Target: a minimum direct gap of 0.862 eV, within 0.070 eV. Candidates: 11 crystals that contain sulfur. Each is calculated in turn with PBEsol+D3(BJ) in PySCF. Structures had been relaxed with PBE+D3(BJ) before these calculations.

Each candidate's mean atomic mass, known beforehand, is given below.

```
candidate   structure  mean atomic mass (u)
Al2SeS           P3m1                  41.2
In2SeS           P3m1                  85.2
LiS2ClO2         Imm2                  23.1
Ga4SeS3          P3m1                  56.8
SnSeS            C2/m                  76.6
Bi4Te3Se2S         Pm                 140.9
BiSbTe2S          R3m                 123.6
Al4TeSeS2        P3m1                  47.3
Sn2SeS3          P3m1                  68.8
SnS2        CdI2 type                  60.9
Al4SeS3          P3m1                  35.4
```

In earlier results for crystals that contain sulfur, mean atomic mass and minimum direct gap mostly move in opposite directions. A candidate with a higher mean atomic mass is therefore expected to have a smaller minimum direct gap. Ga4SeS3 comes first. Its minimum direct gap is 1.187 eV. Too high. Next comes SnSeS, with a higher mean atomic mass of 76.6 u. Result: 0.915 eV. This crystal meets the target of 0.862 eV, and the search ends after two runs.